Screening films with (001) faces that contain iron for a target density of states near the Fermi level

Here the candidates are 11 films with (001) faces that contain iron, and the target is a density of states near the Fermi level of 1.40 states/eV per atom within 0.03 states/eV per atom. We compute it with PBE in VASP for one crystal at a time. The mean nearest-neighbour distance of every candidate is already known from previous calculations. The values are collected here:

```
candidate      crystal structure                     film  mean nearest-neighbour distance (Å)
Fe4Co(001)                I4/mmm                   14.3 Å                                2.450
Fe(001)                      bcc                   11.3 Å                                2.447
MnFe2Co2(001)               C2/m                    9.1 Å                                2.403
Fe4Ni(001)                     –   7 Å, Fe at the surface                                2.440
FeNiCuO3(001)                  –  13 Å, Cu at the surface                                2.057
Fe2N(001)                   Pbcn                    7.1 Å                                1.873
Fe2NiO3(001)                   –  13 Å, Fe at the surface                                2.084
Fe2CoNi2(001)                  –  13 Å, Co at the surface                                2.464
Nb5Fe2(001)                    –  12 Å, Fe at the surface                                2.710
Fe2Ru(001)                  Fmmm                   18.7 Å                                2.491
LiFeO2(001)             I4_1/amd                    8.4 Å                                2.011
```

Among films with (001) faces that contain iron, a larger mean nearest-neighbour distance has so far mostly gone with a higher density of states near the Fermi level. This guides the choice of the next candidate. Starting with Fe(001), we find a density of states near the Fermi level of 1.18 states/eV per atom. As the value falls short of the target, the next candidate is chosen with a larger mean nearest-neighbour distance. This is Nb5Fe2(001) (2.710 Å), which yields 1.42 states/eV per atom. This is the crystal that meets the target of 1.40 states/eV per atom, so the search is complete.